### Screening crystals that contain cadmium for a target formation energy

The aim is to find which of 14 crystals that contain cadmium has a formation energy of -1.3748 eV/atom, within 0.0700 eV/atom. The formation energy is calculated for one candidate at a time with r2SCAN+rVV10 in the unnamed code. Earlier calculations give the mean nearest-neighbour distance for every candidate, as shown in the following table.

| candidate | mean nearest-neighbour distance (Å) |
|---|---|
| In2CdSnO6 (P-6m2) | 2.06 |
| CdSnTe2 (P4mm) | 2.93 |
| CdSnO2 (P-6m2) | 2.10 |
| MgCdTe2 (Cm) | 2.79 |
| MnCd2Re5Ge4 (Cmmm) | 2.60 |
| Cd2Hg2SeS3 (R3m) | 2.55 |
| La2MnCdO6 (R-3) | 2.03 |
| Mg2ZnCd3Se5S (P3m1) | 2.54 |
| Mg2Zn3CdSe3S3 (P31m) | 2.43 |
| Zn5CdTe3Se3 (P3m1) | 2.52 |
| MgZn3Cd2Se3S3 (P31m) | 2.44 |
| CdPd5Se (P4/mmm) | 2.61 |
| Cd2TeSe (P3m1) | 2.69 |
| Mg5CdPb6O12 (I4mm) | 2.14 |

Among crystals that contain cadmium, a larger mean nearest-neighbour distance has mostly gone with a higher formation energy in earlier results. The choice of candidates follows this trend. The first candidate is Cd2TeSe, with a formation energy of -0.5972 eV/atom. To bring the value down, Mg2Zn3CdSe3S3 is calculated next, with a smaller mean nearest-neighbour distance of 2.43 Å. It yields -1.0580 eV/atom. The result is too high, so the next candidate has a smaller mean nearest-neighbour distance: Mg5CdPb6O12, at 2.14 Å. It gives -1.7096 eV/atom. No remaining candidate has a mean nearest-neighbour distance between 2.14 Å and 2.43 Å, which is where the results and the search rule place the wanted crystal. The search therefore ends without a match after three runs. Of the crystals computed, Mg2Zn3CdSe3S3 came closest, with -1.0580 eV/atom.